Question: which biaxial strain in the (0001) plane gives MgAl2SiO6 (P-3m1) an in-plane stress of -14.72 GPa, within 1.00 GPa? It is answered by runs with PBEsol+D3(BJ) in SIESTA 5.4.2. Runs can be done only at -3, -1.5, +1.5 and +3 %.

To begin, +1.5 % is tried, giving 5.89 GPa. So far the result is too high, and more stretching needs more tensile stress. This points to -1.5 % as the next setting. It gives -6.79 GPa. From the last two runs, a linear estimate gives about -3.4 %. Of the settings available, -3 % is nearest: -14.42 GPa. The search therefore ends here, after three runs, with a result close enough to -14.72 GPa.